**A target formation energy among crystals that contain copper**

Among 9 crystals that contain copper, we look for one with a formation energy of -0.550 eV/atom ± 0.090 eV/atom. Candidates are calculated one by one with optPBE-vdW in VASP.

Earlier calculations give the mean nearest-neighbour distance of each candidate:

\begin{tabular}{lrr}
\hline
candidate & structure & mean nearest-neighbour distance (Å) \\
\hline
TiTaCu & P4/nmm & 2.7146 \\
InCuTe2 & I-42d & 2.6867 \\
TiNbCu & P4/nmm & 2.7088 \\
LuCuO2 & R-3m & 1.9506 \\
Y2AlCu3O6 & C2/m & 1.9361 \\
YAl2Cu3O6 & C2/m & 1.9195 \\
InCu2Au & P4/mmm & 2.7912 \\
SrCuO2 & P4/mmm & 2.1491 \\
CrCu2S4 & P-42m & 2.1887 \\
\hline
\end{tabular}

For crystals that contain copper, a larger mean nearest-neighbour distance has mostly gone with a higher formation energy in earlier results, and the choice follows this. The first candidate is SrCuO2. Its formation energy comes out as -1.947 eV/atom. The result is below the target. A larger mean nearest-neighbour distance is needed, so TiNbCu (2.7088 Å) comes next and gives -0.090 eV/atom. The value exceeds the target, so the choice moves to a smaller mean nearest-neighbour distance. InCuTe2 (2.6867 Å) gives -0.260 eV/atom. To lower the result, the next crystal has a smaller mean nearest-neighbour distance: CrCu2S4, 2.1887 Å, giving -0.501 eV/atom. With this result the target -0.550 eV/atom is met, and this crystal is the answer.